## Strain along [0001] under uniaxial stress as a control on the volume per atom of Ti2Si3C5 (P3m1)

For Ti2Si3C5 (P3m1), the goal is a volume per atom of 11.557 Å³ within 0.006 Å³, and the strain along [0001] under uniaxial stress that gives it is sought through PET-OMat-S calculations in UPET. Runs are possible at -1, -0.5, 0, +0.5 and +1 % only, so the answer has to be one of these settings.

Starting at +1 %, the calculation gives 11.648 Å³.

The value so far is too high. Since stretching a crystal usually gives it more volume, the next setting is +0.5 %, which gives 11.616 Å³.

According to a straight line through the two latest runs, the target should be met near −0.42 %. The nearest setting, −0.5 %, gives 11.553 Å³.

With this value inside the tolerance, the search stops after three runs.